Target: a shear modulus of 54.0 GPa for Pt3Ge2 (Cmcm), tolerance 0.5 GPa. Variable: share of Ge replaced by Si. Calculations: MACE-MPA-0 in MACE 0.3.16. The accessible settings are limited to 25, 50, 75 and 100 %.

Starting at 50 %, the calculation gives 55.5 GPa. Since the result exceeds the target and a single point gives no direction, a probe at 75 % follows. It returns 58.8 GPa. Wrong direction. Next: 25 %, on the opposite side. Result: 53.9 GPa. The result meets the target of 54.0 GPa within tolerance. The search ends after three runs.

For reference, the runs described above are tabulated here in chronological order.

```
share replaced (%)  shear modulus (GPa)
50                                 55.5
75                                 58.8
25                                 53.9
```